### Selecting the pressure for a given mean nearest-neighbour distance in Sr (fcc)

For Sr (fcc), the pressure is to be found at which the mean nearest-neighbour distance equals 4.09 Å within 0.01 Å. To this end, a series of calculations is performed in VASP with PBEsol. Runs were possible at 0, 0.5, 1 and 1.5 GPa only, and the discussion below is confined to these settings.

Beginning at 1.5 GPa, the first run returns 4.05 Å. At 0.5 GPa, the calculation gives 4.14 Å. This setting was selected because the preceding value was too low and because pressure usually brings the atoms closer together. A straight line through the last two results reaches the target at about 1.06 GPa. The nearest available setting is 1 GPa, which gives 4.09 Å. The result agrees with the target of 4.09 Å to within the tolerance, so no further runs are required.